**Tuning the ionisation energy of Na2S (Pnma) through the thickness of a film with (001) faces**

To see where the ionisation energy of Na2S (Pnma) comes to 3.812 eV within 0.040 eV, I varied the thickness of a film with (001) faces and calculated each case with PBEsol in GPAW 26.7.0. Runs are possible only at 4.2, 8.3, 12.5 and 16.6 Å.

At 4.2 Å, the first result was 3.050 eV.

The value from my first run was too low, and that run had used the last setting available in that direction. That left one side only, so I tried 8.3 Å and got 3.792 eV.

Close enough to the target, so I stopped here.